Calculations with PBEsol in VASP are used to find the biaxial strain in the (001) plane that gives ZrO2 (Pca2_1) a mean nearest-neighbour distance of 2.075 Å, with a tolerance of 0.001 Å. Runs are available at -1, -0.5, 0, +0.5 and +1 % and at no intermediate or further settings.

Starting at 0 %, the calculated value is 2.068 Å. So far the result is too low. From physics, stretching a crystal usually moves its atoms apart. Accordingly, +0.5 % was run next, and it gave 2.071 Å. A linear estimate based on the last two runs gives +1.17 %. This is rounded to the nearest available setting, +1 %, which gives 2.075 Å. This is sufficiently close to the target of 2.075 Å, so the search ends after three runs.